For ReTeS (F-43m), the aim is a volume per atom of 20.941 Å³, within 0.030 Å³, by adjusting the strain along [110] under uniaxial stress. Each run is calculated with PBEsol in the unnamed code. No settings other than -3, -1.5, 0, +1.5 and +3 % were accessible to the calculations.

At 0 %, the first run yields 20.999 Å³.

The result is too high, and because stretching a crystal usually gives it more volume, the search moves to -1.5 %, where the value is 20.862 Å³.

Neither -1.5 % nor 0 %, adjacent among the available settings, gives a result within the tolerance, although the target of 20.941 Å³ lies between them. The better of the two is 0 %, with 20.999 Å³. A straight line through both results meets the target at roughly -0.6 %.